The aim here is to find, among 12 crystals that contain phosphorus, one with an effective electron mass of 0.486 mₑ to within 0.030 mₑ. Each candidate gets its own PBEsol calculation in VASP, one after the other. All geometries come from an earlier relaxation with PBE. Here is the band gap of every candidate, as found in earlier calculations.

```
candidate,structure,band gap (eV)
K4Na2Al2As3P,Cm,1.05
Ga7Sb3AsP3,R3,0.37
Al5GaInAs6P,Cm,1.07
K3PS4,I-42m,2.52
Si2P2O,Cmc2_1,1.41
Al4In2As5P,Cm,1.03
Al4As3PO16,I-4,4.21
Sc2P3H3O9,P6_3/m,4.61
Al5AsP4,R3m,1.21
Ga2P3H3O9,P6_3/m,5.10
Ga7Sb3P4,R3,0.55
Ga4AsP3,Amm2,1.04
```

In earlier results for crystals that contain phosphorus, those with a larger band gap have tended to show a larger effective electron mass, and we use that to choose the next candidate.

The search opens with Sc2P3H3O9. Its effective electron mass is 1.880 mₑ.

To bring the value down to the target, we chose a crystal with a smaller band gap, namely Ga7Sb3AsP3 at 0.37 eV. The result is 0.026 mₑ.

A linear estimate from the last two results points to a band gap near 1.42 eV. The nearest remaining candidate is Si2P2O (1.41 eV), which gives 0.455 mₑ.

The result is below the target, so the next pick has a larger band gap. That is K3PS4, with 2.52 eV, and it gives 0.486 mₑ.

The search ends with K3PS4, whose result of 0.486 mₑ meets the target. In all, it needed four runs.